**Finding the biaxial strain in its plane that gives BiSbTe3 (single layer) a chosen ionisation energy**

This part searches for a value of the biaxial strain in its plane that brings the ionisation energy of BiSbTe3 (single layer) to 5.025 eV. Results within 0.009 eV count as a match. The method is PBEsol+D3(BJ), and the program is GPAW. The calculations can only be done at -1, -0.5, 0, +0.5 and +1 %.

The first run, at −0.5 %, gives 4.937 eV. This is too low. One result is not enough to tell which way to change the setting. I therefore tried 0 %, which gives 4.983 eV. A straight line through the last two runs reaches the target at about +0.46 %. The nearest available setting is +0.5 %. It gives 5.024 eV. The result matches 5.025 eV within the tolerance. So the search stops after three runs.

All runs are collected in the following table. They appear in the order in which they were done.

| strain (%) | ionisation energy (eV) |
|---|---|
| −0.5 | 4.937 |
| 0 | 4.983 |
| 0.5 | 5.024 |